For AlCu7Ag8 (P3m1) I look for the strain along [11-20] under uniaxial stress at which the transverse strain comes to -0.54 %, within 0.06 %, using EAM calculations in LAMMPS 22 Jul 2025. Keep in mind that the only settings I am able to compute are -1.5, -0.75, +0.75 and +1.5 %.

At +0.75 % I obtain -0.28 %.

I have a value that is too high. Because a crystal that is stretched in one direction usually shrinks across it, the next setting to try is +1.5 %, and it yields -0.57 %. This is close enough to the target of -0.54 %, and the search ends after two runs.